## Setting the mean nearest-neighbour distance of NaLiBrCl (R3m) by varying the pressure

We ask at which pressure the mean nearest-neighbour distance of NaLiBrCl (R3m) reaches 2.6808 Å, within 0.0030 Å. We answer this with optB88-vdW calculations in CP2K. Calculations are available only at 0, 0.5, 1 and 1.5 GPa.

We begin with 0 GPa, which gives 2.7215 Å.

The result to date is too high. The next step follows from the fact that pressure usually brings the atoms closer together. Setting 1 GPa gives 2.6896 Å.

We draw a straight line through the last two results. It reaches the target at about 1.28 GPa. At 1.5 GPa, the nearest option, we obtain 2.6756 Å.

The search ends without a setting inside the tolerance. The target, 2.6808 Å, falls between the results of the neighbours 1 GPa and 1.5 GPa. Of these, 1.5 GPa is closer, at 2.6756 Å. A linear estimate places the target at about 1.31 GPa.